This study addressed the biaxial strain in the (11-20) plane required for a density of 5.260 g/cm³ in Cd2SeS (P3m1), within 0.007 g/cm³. The density was calculated with PBEsol using GPAW 26.7.0. Only the settings 0, +0.75, +1.5 and +2.25 % were available for the calculations.

A first calculation was performed at 0 % and yielded 5.308 g/cm³. The result was too high, so the next setting was taken on the side indicated by the relation that stretching a crystal usually lowers its density. +0.75 % was then calculated, giving 5.273 g/cm³.

Continuing in the same direction beyond the last setting, a run at +1.5 % gave 5.237 g/cm³. No setting satisfied the tolerance. The target of 5.260 g/cm³ fell between the results for +0.75 % and +1.5 %, which are neighbours among the available settings. +0.75 % gave the nearest value, 5.273 g/cm³. A straight-line interpolation between the two results reached the target at about +1.02 %.